For Ni2AuSn (P4/mmm), the aim is a Fermi velocity of 4.034 ×10⁵ m/s, within 0.020 ×10⁵ m/s. The question is what biaxial strain in the (001) plane gets there, and PBE calculations in VASP 6.6.1 answer it. Here the choice is restricted: a run can be set up at 0, +1.2, +2.4 and +3.6 %, but nowhere else.

The first run, at 0 %, gives 3.681 ×10⁵ m/s. A shortfall at the very edge of the range tells us where not to look. The search therefore continues on the one remaining side with +2.4 %, which returns 3.983 ×10⁵ m/s. That was a move in the right direction, only too short. A run further on, at +3.6 %, yields 4.041 ×10⁵ m/s. That is within the tolerance, so the search ends after three runs.